There are 11 crystals that contain hafnium to choose from. The target is a maximum zone-centre phonon frequency without LO shift of 780.04 cm⁻¹, with a tolerance of 20.00 cm⁻¹. The candidates are calculated one after another with MACE-MPA-0 in MACE.

For each candidate, the mean nearest-neighbour distance is already known from earlier work. The table shows these values.

```
candidate             mean nearest-neighbour distance (Å)
BaHfTi2O6 (P4/mmm)                                 2.0932
KHf2AlO6 (Amm2)                                    1.9822
HfTiCo4Ge4 (Cmmm)                                  2.4236
HfNb2CN2 (P-3m1)                                   2.2116
Hf3Ta5C8 (R-3m)                                    2.2515
Ba3Hf2PbO9 (P4/mmm)                                2.2825
Hf3Ta2Al3 (P6_3/mcm)                               2.7710
Zr4HfO10 (R-3m)                                    2.2163
HfVO4 (R-3m)                                       2.0867
Zr2HfMoS8 (C2/m)                                   2.5049
NaLaHf2Se6 (Amm2)                                  2.6822
```

Among crystals that contain hafnium, a larger mean nearest-neighbour distance mostly goes with a lower maximum zone-centre phonon frequency without LO shift. This is known from earlier results. It helps us choose the next candidate.

The search begins with HfTiCo4Ge4. Its maximum zone-centre phonon frequency without LO shift is 340.76 cm⁻¹.

Since the value is too low, the search moves to a smaller mean nearest-neighbour distance. The next candidate is KHf2AlO6, with 1.9822 Å. It gives 786.35 cm⁻¹.

The target of 780.04 cm⁻¹ is met within the tolerance. The search over crystals took two runs.